## Finding the biaxial strain in the (0001) plane that gives Zn2SeS (P3m1) a chosen volume per atom

For Zn2SeS (P3m1), the question is at which biaxial strain in the (0001) plane the volume per atom reaches 20.83 Å³, within 0.03 Å³. Calculations with PET-OMAD-S in UPET answer it one run at a time. It helps to keep in mind that the calculations cover just -0.5, 0, +0.5 and +1 %, and nothing beyond these settings.

The first run, at 0 %, gives 20.77 Å³.
It is known that stretching a crystal usually gives it more volume. Because the result obtained so far is too low, the next run uses +1 %, and it yields 21.06 Å³.
One of the runs at 0 % and +1 % is above the target and the other below it. A run at +0.5 %, in between, gives 20.91 Å³.
The search ends without a match. Between 0 % and +0.5 %, which sit next to each other among the available settings, the result passes through 20.83 Å³, but neither run lands close enough. Of the two, 0 % comes nearest, at 20.77 Å³. Interpolating in a straight line suggests the target would be reached at about +0.21 %.